Target: an electron affinity of 4.2 eV, with a tolerance of 0.1 eV. Candidates: 8 films with (11-20) faces. Each is calculated in turn with PBEsol+D3(BJ) in SIESTA. The crystal structures had been relaxed with PBE before these calculations. Earlier calculations give the following values of band gap for the candidates:

```
candidate          crystal structure    film  band gap (eV)
GaInP2(11-20)                    R3m   8.1 Å           1.36
AlInAs2(11-20)                   R3m   8.4 Å           1.25
Zn3GeO4(11-20)                   R3m   8.5 Å           1.00
Mg2SeS(11-20)                    R3m   8.3 Å           2.94
AlInHgO4(11-20)                  R3m   5.0 Å           1.64
AlInCdO4(11-20)                  R3m   5.0 Å           0.83
In5As2P3(11-20)                  R3m   8.6 Å           1.14
MgZn3Se2S2(11-20)               P3m1  10.0 Å           2.35
```

The choice is guided by earlier results for films with (11-20) faces, where a larger band gap mostly went along with a smaller electron affinity. First up is Mg2SeS(11-20), which gives 3.3 eV. Because the result is too low, AlInHgO4(11-20) is calculated next. Its band gap of 1.64 eV is smaller, and it yields 5.0 eV. A straight line through the last two results puts the target at a band gap of about 2.25 eV. Of the remaining candidates, MgZn3Se2S2(11-20) comes closest, with 2.35 eV, and gives 3.6 eV. The search comes up empty this time. Every result so far, together with the rule we followed, points to a band gap between 1.64 eV and 2.35 eV for the wanted crystal. Yet no untried candidate has a value in that window. MgZn3Se2S2(11-20) came closest, with 3.6 eV.